The question was which of 9 crystals of space group P3m1 has an effective hole mass of 0.76 mₑ, within 0.07 mₑ. I calculated the effective hole mass one candidate at a time with r2SCAN+rVV10 in VASP 6.6.1. For the geometries, I used structures relaxed with r2SCAN.

I have listed the band gap for every candidate below, as known from earlier calculations.

| candidate | band gap (eV) |
|---|---|
| HfSi2GeO8 | 4.639 |
| ZnCd2HgSe4 | 0.495 |
| HfSi3C4 | 1.094 |
| ZnCd2HgTe4 | 0.634 |
| Al2Ga3InAs6 | 0.724 |
| ZnCd2HgS4 | 1.011 |
| ScInN2 | 1.141 |
| AlGa5Sb6 | 0.478 |
| ZnPbSeS | 0.764 |

The guide here was a trend from earlier results for crystals of space group P3m1, in which a larger band gap mostly comes with a larger effective hole mass. First up was ZnCd2HgS4, with a result of 0.34 mₑ. That is too low, so the next candidate needed a larger band gap: ScInN2, with 1.141 eV. It gave 0.56 mₑ. With the result too low, HfSi2GeO8 came next because of its larger band gap (4.639 eV). It gave 1.98 mₑ. Unfortunately, the search ended without finding it. What the results and the search rule point to is a band gap between 1.141 eV and 4.639 eV, and there is no untested candidate left in that range. The closest value was that of ScInN2, at 0.56 mₑ.